The question here is at which pressure the maximum atomic spin moment of VMo3S8 (P-6m2) reaches 0.64 μB, within 0.01 μB. Calculations with rev-vdW-DF2+SOC in VASP 6.6.1 answer it. The structures were not relaxed with the same method. That step had been done with rev-vdW-DF2 beforehand. Keep in mind that we can only run the calculations at 0, 1.5, 3 and 4.5 GPa, so the answer has to be one of those settings.

A first run at 1.5 GPa gives 0.56 μB. That lies below the target, and from one run there is no way to know the right direction. So I checked 4.5 GPa, and it gives 0.40 μB. The last two points, joined by a straight line, hit the target at about 0.0 GPa. The nearest setting to that is 0 GPa, which comes out at 0.64 μB. Since this is within the tolerance, the search is finished, with three runs in total.